Sought is the one among 13 crystals that contain nitrogen whose volume per atom equals 11.581 Å³ within 0.300 Å³. Each candidate is calculated in turn with PBE+D3(BJ) using GPAW.

Already available for all candidates is the mean atomic mass, listed here.

```
candidate          mean atomic mass (u)
B4SbN3 (P-6m2)                     25.9
InAlN2 (P3m1)                      42.5
Li2PbSbN (P4/mmm)                  71.4
TaBrN (P-3m1)                      91.6
AlB5PN5 (Cm)                       15.2
AsPBr4N2 (Cm)                      56.7
BePbN2 (P-6m2)                     61.1
WMoN2Cl2 (P-6m2)                   63.1
HfTiN2Cl2 (Pmm2)                   54.2
AlB5N6 (R32)                       13.8
Ga3AlN4 (P3m1)                     36.5
B2AsN (Pmm2)                       27.6
TiSiN2F2 (Cmmm)                    23.7
```

In earlier results for crystals that contain nitrogen, those with a higher mean atomic mass were mostly the ones with a larger volume per atom. This is used to pick the next candidate.

Starting with AsPBr4N2, the calculation gives 28.296 Å³. Too high. Moving to a lower mean atomic mass, the next choice is AlB5N6 (13.8 u), which yields 9.420 Å³. The last two results, joined by a straight line, point to a mean atomic mass of about 18.7 u. Taking AlB5PN5 (15.2 u), the closest remaining, gives 11.807 Å³. Since the result falls within the tolerance of the target, this crystal is the answer and the search ends.